We want the share of Sb replaced by As at which AlB3Sb4 (P-43m) has a lattice parameter a of 5.13 Å, give or take 0.02 Å. I used PBEsol in VASP to find it. At the moment the only settings I can compute are 0, 25, 50, 75 and 100 %.

The first run, at 100 %, gives 5.03 Å. My first run sat at the very end of the available settings. Its value came out too low. So the search can only move in one direction. I ran 50 % next. The result is 5.26 Å.

A linear estimate through the last two runs points to about 78 %. 75 % is the nearest setting available, and it gives 5.14 Å. This is close enough to 5.13 Å. The search ends after three runs.